To find at which pressure the lattice parameter c of ZrHf2TiO8 (Cm) comes to 7.8517 Å, within 0.0030 Å, we ran calculations with r2SCAN in VASP. The available settings are limited to 0, 2, 4 and 8 GPa, and no runs are possible between or beyond them.

At 0 GPa, the first calculation gives 7.8690 Å.
So far the result is too high. It is known that pressure usually shortens the lattice parameters, and this points to 2 GPa as the next setting. That run gives 7.8514 Å.
That result is close enough to 7.8517 Å, and the search stops.